## The biaxial strain in the (100) plane at which CdHg4Te5 (I-4m2) reaches a given density

This part of the data set asks at which biaxial strain in the (100) plane the density of CdHg4Te5 (I-4m2) reaches 7.31 g/cm³, within 0.01 g/cm³. The answer comes from calculations with PBE in SIESTA 5.4.2. The settings covered by the runs are -1.5, -0.75, 0, +0.75 and +1.5 %. No other settings can be checked with this data.

The search starts at 0 %, where the result is 7.24 g/cm³. The current value is too low, and stretching a crystal usually lowers its density. The search therefore moves to −0.75 %, which gives 7.31 g/cm³. This is within the tolerance, and the search ends after two runs.